Which of 10 crystals that contain cadmium has a mean nearest-neighbour distance of 2.8900 Å, within 0.0200 Å? The mean nearest-neighbour distance is calculated for one candidate at a time, with PET-OMat-S in UPET 0.3.1.

Already available for all candidates: the mean atomic mass.

\begin{tabular}{lrr}
\hline
candidate & structure & mean atomic mass (u) \\
\hline
CdPb2Te2Se & I4/mmm & 143 \\
MgCd2Se2S & P3m1 & 73 \\
LiInCdNi & F-43m & 73 \\
Cd2Pb2Se3S & Pm & 114 \\
Be5CdTe6 & P31m & 77 \\
ZnCd3S4 & Cm & 66 \\
CdSnTe3 & R3m & 123 \\
MnZn2Cd3O6 & Cm & 52 \\
CdAg & CsCl type & 110 \\
Be2Cd3TeS4 & I-4m2 & 61 \\
\hline
\end{tabular}

Known trend for crystals that contain cadmium: mean atomic mass and mean nearest-neighbour distance mostly rise together. The choice of candidates follows this. Be5CdTe6 is calculated first. It gives 2.4832 Å. The value is too low, so the search moves to a higher mean atomic mass. Cd2Pb2Se3S has 114 u, and its result is 2.8761 Å. The target was 2.8900 Å. This crystal meets it. No further candidates are needed.